## Finding the biaxial strain in the (001) plane that gives Sr2NbRuO6 (I4/m) a target density

The task was to determine at which biaxial strain in the (001) plane Sr2NbRuO6 (I4/m) has a density of 6.326 g/cm³ to within 0.006 g/cm³. I answered it with PBEsol runs in SIESTA. I can only run calculations at the following settings: -1.5, -1, -0.5 and 0 %.

The first run, at 0 %, gave 6.243 g/cm³. The last value was too low. Because stretching a crystal usually lowers its density, I chose -0.5 % for the next run, and it gave 6.285 g/cm³.

A straight line through the last two runs reaches the target at about -0.99 %. The nearest available setting is -1 %, which gave 6.326 g/cm³. The result lies within the tolerance of the target, so no further runs are needed.